# Looking for a crystal with a chosen volume per atom among crystals of four elements

The question here was which of the 9 crystals of four elements reaches a volume per atom of 10.2 Å³ to within 0.7 Å³. I used PET-MAD-S 1.6 in UPET and calculated the candidates one after the other. The table below lists the mean atomic mass of each candidate, which was already known.

| candidate | mean atomic mass (u) |
|---|---|
| TaSiSnC (P3m1) | 84.9 |
| NaScBi2Sb2 (Amm2) | 121.6 |
| TiAgPdSi (F-43m) | 72.6 |
| LaCuSbCl (R3m) | 89.9 |
| SnPbSeS (P3m1) | 109.2 |
| HfTiCu2Ge2 (Cmmm) | 83.1 |
| HfTi4CN4 (R3m) | 43.8 |
| Mg2Cd3Te3Se2 (Cm) | 92.7 |
| Si2SnPbC2 (P3m1) | 67.7 |

My choice was guided by a trend in earlier results for crystals of four elements: those with a higher mean atomic mass mostly also have a larger volume per atom.

The search started with HfTiCu2Ge2, whose volume per atom turned out to be 15.2 Å³. The value was too high. I therefore picked TiAgPdSi, with a lower mean atomic mass of 72.6 u, and got 15.0 Å³. Since the result was above the target, I moved to a lower mean atomic mass and tried Si2SnPbC2 (67.7 u), which gave 16.8 Å³. The result of Si2SnPbC2 went against the trend I had assumed, which means the mean atomic mass does not explain everything. I continued with the remaining candidates. Because the result was too high, I looked for a lower mean atomic mass and chose HfTi4CN4 at 43.8 u. I got 10.1 Å³. This crystal is the one I was looking for, so the search ended there.